**Which pressure gives Zn3GeO4 (Cm) the wanted density**

The aim is the pressure at which the density of Zn3GeO4 (Cm) comes to 5.63 g/cm³, within 0.02 g/cm³. The runs use PBE+D3 in CP2K. Only the settings 0, 2, 4, 6 and 8 GPa can be computed.

The search starts at 0 GPa, which gives 5.27 g/cm³. The value so far is too low. Since pressure raises the density, the next run uses 2 GPa, which gives 5.40 g/cm³. A straight line through the last two runs reaches the target at about 5.5 GPa. The nearest available setting, 6 GPa, gives 5.64 g/cm³. The value falls within the tolerance, and no further runs are needed.

Each run mentioned above appears in the table below, earliest first.

```
pressure (GPa)	density (g/cm³)
0	5.27
2	5.40
6	5.64
```